# Screening platinum vacancies by their defect formation energy

Our goal is a defect formation energy of 1.91 eV, within 0.10 eV, and the candidates are 10 platinum vacancies. Each is calculated separately with PBE using CP2K 2026.2. Before the search begins, it helps to recall the maximum shift of a host atom of each candidate, which earlier calculations have already provided. These values are given in the following table.

| candidate | crystal structure | defect | max. shift of a host atom (Å) |
|---|---|---|---|
| K2PtC2 | P-3m1 | Pt vacancy, cell of 29 atoms | 0.12 |
| Pt2TeSe3 | – | Pt vacancy (next to 3 Se and 3 Te), sheet, cell of 23 atoms | 1.18 |
| PtS | P4_2/mmc | Pt vacancy, −0.75% biaxial strain in the (001) plane, cell of 31 atoms | 0.17 |
| SrPtAs | P6_3/mmc | Pt vacancy, cell of 23 atoms | 0.05 |
| PdPtS4 | – | Pt vacancy, sheet, cell of 35 atoms | 1.14 |
| ZrPtSi | Pnma | Pt vacancy, cell of 23 atoms | 0.11 |
| YPtBi | half-Heusler | Pt vacancy, cell of 23 atoms | 0.07 |
| BaPtSb | P-6m2 | Pt vacancy, cell of 23 atoms | 0.02 |
| PtTe2 | CdI2 type | Pt vacancy, cell of 26 atoms | 0.06 |
| PtSe2 | – | Pt vacancy, sheet, cell of 35 atoms | 0.65 |

In earlier results for platinum vacancies, a larger maximum shift of a host atom has mostly been accompanied by a higher defect formation energy. We use this trend to decide which of the candidates to examine. Taking the Pt vacancy in K2PtC2 first, we obtain 2.15 eV. That result is too high, so a crystal with a smaller maximum shift of a host atom comes next: the Pt vacancy in BaPtSb, whose maximum shift of a host atom is 0.02 Å. It gives 0.88 eV. A straight line through the last two results puts the target at a maximum shift of a host atom of about 0.10 Å. Of the candidates left, the Pt vacancy in ZrPtSi comes nearest, at 0.11 Å, and it gives 3.10 eV. A linear estimate from the last two results places the target at a maximum shift of a host atom of roughly 0.06 Å. Among those left, the Pt vacancy in PtTe2, with 0.06 Å, is nearest, and its result is 1.89 eV. With that, the search is over, since this crystal matches the target within the tolerance after four runs.